Finding the biaxial strain in the (001) plane that gives MnFeCo3Ni3 (P-4m2) a desired density

The question addressed here is at which biaxial strain in the (001) plane the density of MnFeCo3Ni3 (P-4m2) reaches 9.15 g/cm³, within 0.01 g/cm³, and it is answered by PBEsol calculations in VASP. Calculations are available only at -3, -2, -1 and 0 %, so the answer can be given only in terms of these settings.

At 0 %, the initial run produces 9.08 g/cm³.

It is established that stretching a crystal usually lowers its density. As the value found up to this point is too low, the search continued at -1 %, where the calculation gave 9.15 g/cm³.

The result is thus within the tolerance, which concludes the search after two runs.